For KLiNb2O6 (R3m), I searched for the biaxial strain in the (0001) plane that gives a strain normal to the plane of 0.611 % within 0.050 %, using calculations with r2SCAN in the unnamed plane-wave code. My calculations are limited to the settings -1.6, -0.8, +0.8 and +1.6 %.

At -0.8 %, where I began, the value came out as 0.290 %.

The value so far was too low. Since a crystal that is stretched in a plane usually gets thinner across it, I moved to -1.6 %, which gave 0.591 %. Because this result is within the tolerance of the target, I did not need any further runs.